Screening crystals of space group Imm2 by maximum zone-centre phonon frequency without LO shift

Which of 9 crystals of space group Imm2 reaches a maximum zone-centre phonon frequency without LO shift of 220.3 cm⁻¹, within 10.0 cm⁻¹? We answer by computing candidates in turn with PET-OMat-S in UPET 0.3.1. The following table lists the bulk modulus of every candidate from earlier calculations.

```
candidate   bulk modulus (GPa)
AlGa2As2N                 83.8
In3As2P                   51.0
Hg5TeSe2S2                41.6
ScGaInN3                 137.1
Ga7As2P3N2                83.6
Al2InSbAs2                54.3
HfTiVN3                  250.8
Ta2AsP                   190.2
MgHg2S3                   51.1
```

Previous results on crystals of space group Imm2 indicate that the maximum zone-centre phonon frequency without LO shift is mostly higher where the bulk modulus is higher. The search relies on this trend.

We compute HfTiVN3 first and obtain 602.0 cm⁻¹.

Since the value is above the target, we try Hg5TeSe2S2, with a lower bulk modulus of 41.6 GPa. This gives 225.0 cm⁻¹.

It matches 220.3 cm⁻¹ within the tolerance. The search ends after two runs.